Using PBEsol in GPAW 26.7.0, we determined the biaxial strain in the (001) plane required for the band gap of Cd2Pb3Se5 (C2/m) to equal 0.306 eV within 0.004 eV. Runs are available at -2, -1, 0, +1 and +2 % and at no other settings.

The search started at -2 %, where the value obtained was 0.234 eV. The result at the limiting setting was too low, which left a single direction open for the search. The value obtained with 0 % was 0.287 eV.

The last two results, joined by a straight line, point to about +0.7 %. A calculation at the nearest available setting, +1 %, gave 0.306 eV. The result is within the tolerance, and no further runs were needed. In total the search took three runs.